For Ga8Se5S3 (single layer) we seek the share of S replaced by Te that brings its lattice parameter b to 13.3585 Å, allowing a tolerance of 0.0300 Å. The calculations are run with PBEsol in GPAW. The settings at which a run can be made are 0, 33.3, 66.7 and 100 %, and none besides.

The opening run is made at 0 %, and it returns 12.7698 Å.
With the first run made at a limit of the range and its value too low, settings on only one side are left for consideration. 66.7 % is selected next. The result is 13.1444 Å.
We moved in the right direction but fell short, and the next run is therefore at 100 %. It yields 13.3632 Å.
That result is close enough to the target of 13.3585 Å, and the search ends after three runs.